Target minimum direct gap: a search over crystals that contain nitrogen

Calculations with MS2 in VASP are run on 12 crystals that contain nitrogen, one after the other, until one has a minimum direct gap of 1.1 eV within 0.1 eV. Relaxation of the structures was done earlier with PBEsol, not with the method used here.

We already have the mean atomic mass for every candidate, as follows.

```
candidate         mean atomic mass (u)
Sc3AlInN5 (I4mm)                    35
AlB3PN3 (Cm)                        17
YGaN2 (I4_1/amd)                    47
TaNb3N4 (Pmm2)                      64
AlGa4InN6 (P3m1)                    42
YAl5N6 (P2/m)                       26
YAlN2 (I4_1/amd)                    36
ScAlN2 (R-3m)                       25
GaInN2 (P-4m2)                      53
MoTeN3F3 (Cm)                       40
Ca3SbN (Pm-3m)                      51
B4PN3 (Cm)                          15
```

For crystals that contain nitrogen, a higher mean atomic mass mostly goes with a smaller minimum direct gap. The choice of candidate follows this. A first calculation on Ca3SbN gives 0.5 eV. This is too low. A crystal with a lower mean atomic mass is next: MoTeN3F3, with 40 u. It gives 1.2 eV. This is the crystal sought. The search ends after two runs.